Wanted is the shear strain between [11-20] and [1-100] at which the mean nearest-neighbour distance of GaInS3 (R3c) comes to 2.4304 Å, give or take 0.0008 Å. The answer comes from calculations with PBE in VASP 6.6.1. Runs are possible only at 0, +1.5, +3 and +4.5 %.

At 0 %, the first calculation gives 2.4356 Å.

The first run used an end setting. Its result is too high. So the remaining candidates all lie on one side. The run at +3 % comes next. It yields 2.4255 Å.

Joined by a straight line, the last two runs reach the target at about +1.5 %. So the next run is at +1.5 %, the nearest setting available. It gives 2.4305 Å.

The result is close enough to the target. No further runs are needed.